Matching a target maximum zone-centre phonon frequency without LO shift within a set of crystals of two elements

Our target is a maximum zone-centre phonon frequency without LO shift of 477 cm⁻¹, within 10 cm⁻¹, among 10 crystals of two elements. Candidates are calculated one at a time with PBE in CP2K.

Earlier calculations give the mean nearest-neighbour distance for every candidate, as summarised in the following table.

```
candidate             mean nearest-neighbour distance (Å)
Nb2O5 (Cmmm)                                        1.945
CdO (wurtzite)                                      2.232
Al2Sn (antifluorite)                                2.908
LiPt (WC type)                                      2.643
NbO (Pm-3m)                                         2.117
PdSb2 (Pa-3)                                        2.740
SiC (rock salt)                                     2.026
SnSe2 (I-42d)                                       2.590
ZrIr2 (cubic Laves)                                 2.774
Ta2W (P-3m1)                                        2.805
```

In earlier results for crystals of two elements, candidates with a larger mean nearest-neighbour distance mostly had a lower maximum zone-centre phonon frequency without LO shift, so we let the mean nearest-neighbour distance steer the search. For SnSe2, the first candidate, we obtain 227 cm⁻¹. To bring the result up, we pick a crystal with a smaller mean nearest-neighbour distance, namely NbO (2.117 Å), and obtain 482 cm⁻¹. This meets the target of 477 cm⁻¹ within the tolerance, so the search ends with this crystal.